In this protocol the density of states near the Fermi level of 14 films that contain titanium is calculated one crystal after the other with PBE in VASP until one of them reaches 0.593 states/eV per atom within 0.020 states/eV per atom. The starting point is the mean nearest-neighbour distance of the candidates, taken from earlier calculations and given in the following table.

| candidate | crystal structure | film | mean nearest-neighbour distance (Å) |
|---|---|---|---|
| TiGe2(100) | Fddd | 3.8 Å | 2.542 |
| TiPdSi2(010) | P2_1/m | 3.5 Å | 2.457 |
| HfTiSi2(010) | Pmc2_1 | 15.4 Å | 2.522 |
| Ti2TeO3(100) | – | 9 Å, Te at the surface | 2.048 |
| Ti3Al2Cu(001) | P2/m | 13.6 Å | 2.684 |
| ZrTi4N5(001) | Immm | 22.9 Å | 2.100 |
| ZrTiSi2(010) | Pmc2_1 | 15.5 Å | 2.533 |
| Ti2CN(110) | P4/mmm | 8.6 Å | 2.076 |
| TiCuGe(100) | Cmcm | 7.5 Å | 2.505 |
| TiVSi4(110) | F222 | 8.1 Å | 2.471 |
| Ti2Pd3(001) | Cmcm | 6.9 Å | 2.598 |
| Ti3TeS2(10-10) | – | 8 Å, Te at the surface | 2.461 |
| TiTaMo2Si4(100) | – | 8 Å, Ta at the surface | 2.444 |
| TiNbSi4(110) | F222 | 4.2 Å | 2.502 |

The choice of candidate follows a trend seen in earlier results for films that contain titanium: where the mean nearest-neighbour distance is larger, the density of states near the Fermi level is mostly higher as well.

The first candidate is TiNbSi4(110), for which the density of states near the Fermi level comes out as 0.757 states/eV per atom.

This is too high, so the next candidate should have a smaller mean nearest-neighbour distance. We choose TiPdSi2(010), whose mean nearest-neighbour distance is 2.457 Å, and obtain 0.741 states/eV per atom.

The result is above the target, so we continue with TiTaMo2Si4(100), a candidate with a smaller mean nearest-neighbour distance (2.444 Å), and obtain 0.588 states/eV per atom.

This lies within the tolerance around the target of 0.593 states/eV per atom, so this crystal is the one sought, found after three runs.